At which biaxial strain in the (001) plane does the mean nearest-neighbour distance of AlNiPtAs (Pmn2_1) reach 2.4796 Å, to within 0.0008 Å? We answer this with PBE calculations in CP2K 2026.2. Keep in mind that runs can be done only at -0.75, 0, +0.75 and +1.5 %.

We start at +1.5 % and obtain 2.4645 Å. Since the first run already used a setting at the edge of the range and gave too low a value, only one direction is left. The run with +0.75 % gives 2.4693 Å.

A straight line through the last two runs reaches the target at about -0.86 %. The nearest available setting is -0.75 %, which gives 2.4800 Å. That is close enough to the target of 2.4796 Å, and the search stops.